Runs with MACE-MPA-0 in MACE are to find the pressure at which the density of MgZnGeSb2 (P-6m2) is 5.08 g/cm³, within 0.01 g/cm³. The settings are limited to 0, 0.5, 1 and 1.5 GPa.

The first setting, 0 GPa, gives 4.96 g/cm³.

So far the value is too low. It is known that pressure raises the density, so the next run uses 1 GPa and gives 5.08 g/cm³.

This is within tolerance, and the search ends after two runs.